Among 10 crystals that contain aluminium, I looked for one with a density of 3.0 g/cm³ within 0.1 g/cm³, calculating the density with PET-OMAD-S in UPET 0.3.1 for one candidate at a time. For all candidates the mean atomic mass is available beforehand. I list it in the following table.

| candidate | structure | mean atomic mass (u) |
|---|---|---|
| Zr4AlInN2 | P-6m2 | 66.8 |
| AlInSbN | P3m1 | 69.4 |
| Al2Se3 | P6_1 | 58.2 |
| Al4C3 | R-3m | 20.6 |
| NbAlPb2O6 | P4/mmm | 63.0 |
| Al2Ga3As3P2 | Cm | 55.0 |
| Al5In3N8 | P3m1 | 37.0 |
| LuAl3 | Cu3Au type | 64.0 |
| AlGa7As6N2 | R3 | 62.0 |
| Al2NiCu | Heusler | 44.1 |

Earlier results for crystals that contain aluminium show that those with a higher mean atomic mass mostly have a higher density. I used this trend to guide the choice of candidates.

I began with Al5In3N8 and found a density of 5.0 g/cm³.

With the result too high, I selected Al4C3, which has a lower mean atomic mass of 20.6 u. It yielded 3.0 g/cm³.

This crystal is therefore the one I was looking for.